The question is at which strain along [111] under uniaxial stress the Fermi velocity of Rh (fcc) reaches 6.206 ×10⁵ m/s, within 0.007 ×10⁵ m/s. We answer it with PBEsol calculations in VASP 6.6.1. Any run has to use one of -1.2, 0, +1.2 and +2.4 %. Settings in between are not available.

The first calculation is at 0 %, and it gives 6.190 ×10⁵ m/s. The value falls short, but one run gives no direction. At -1.2 % we get 6.224 ×10⁵ m/s. So the search ends without a match. -1.2 % and 0 % are adjacent settings that bracket 6.206 ×10⁵ m/s, but neither is close enough. Of the two, 0 % is closer, giving 6.190 ×10⁵ m/s. A linear estimate puts the crossing at about -0.6 %.